## Which crystal fits? A target formation energy among crystals that contain sodium

This search covers 13 crystals that contain sodium. The goal is a formation energy of -1.76 eV/atom, within 0.10 eV/atom. Candidates are calculated one at a time with PBEsol in the unnamed code. Previous calculations provide the volume per atom for all candidates. They are listed in the following table.

```
candidate   structure  volume per atom (Å³)
NaY2CuS4         Cmcm                20.896
KNaTa2S6       P4/mmm                22.048
ThNaCuS3         Cmcm                21.920
Na2Mg2SbP          Cm                27.862
NaBiO3           C2/m                15.223
NaHgP          P6_3mc                25.265
Na6CdCl8        Fm-3m                23.428
Na6MnO4        P6_3mc                13.503
NaTa2O5          Cmmm                12.108
BaNaTa2O6      P4/mmm                12.923
Na2F3            R-3c                14.127
NaYAu5Ir5        Cmm2                18.346
NaZn2AlTe4      I-42m                30.679
```

Earlier data on crystals that contain sodium help here. In these, the formation energy is mostly higher where the volume per atom is larger. This tells us which candidate to try.

BaNaTa2O6 is calculated first. Its formation energy is -2.86 eV/atom. This is too low. So we pick a crystal with a larger volume per atom: NaY2CuS4, with 20.896 Å³. It gives -1.68 eV/atom. This is the crystal we were looking for. The search stops here.